Si7Ge3 (Cm): setting the volume per atom through the choice of biaxial strain in the (100) plane

I searched for the biaxial strain in the (100) plane that gives Si7Ge3 (Cm) a volume per atom of 22.086 Å³, accepting a deviation of 0.060 Å³. All runs used GFN1-xTB with tblite 0.8.0. Runs are possible at -2, -1, 0, +1 and +2 % and at no other settings.

At 0 %, the calculation gives 22.640 Å³.

At this point the result is too high. It is known that stretching a crystal usually gives it more volume, so the search moves to −2 %. This gives 22.076 Å³.

With the result inside the tolerance, the search stops at this point.